The Fermi velocity of IrRe3 (I4/mmm) is to be brought to 5.810 ×10⁵ m/s, within 0.010 ×10⁵ m/s, by adjusting the biaxial strain in the (001) plane. Each run is an MS2 calculation in VASP. The crystal structures had previously been relaxed with r2SCAN. Calculations are available at the following settings only: -2, -1, 0, +1 and +2 %.

The first calculation, at 0 %, yields 5.730 ×10⁵ m/s. The result lies below the target. To learn which way to go, a second calculation is made at +2 %, giving 5.367 ×10⁵ m/s. The previous step led away from the target. Reversing direction, a run at -2 % yields 5.836 ×10⁵ m/s. The target falls between the results at -2 % and 0 %. The setting -1 % lies between them, and there the result is 5.810 ×10⁵ m/s. This falls within the tolerance of the target, so the search ends.